Goal: find the biaxial strain in the (110) plane at which the in-plane stress of CoSi (P2_13) reaches 6.2 GPa, within 1.0 GPa. Calculations with r2SCAN in VASP 6.6.1 answer this. Runs are possible only at -3, -1.5, +1.5 and +3 %.

First run at -3 % gives -15.7 GPa. More stretching needs more tensile stress. With the current value too low, that points to -1.5 %, which gives -7.4 GPa.

Drawing a straight line through the last two results puts the target near +1.0 %. Next run at +1.5 %, the nearest available, gives 6.6 GPa. Target reached within the tolerance after three runs, so no further runs are needed.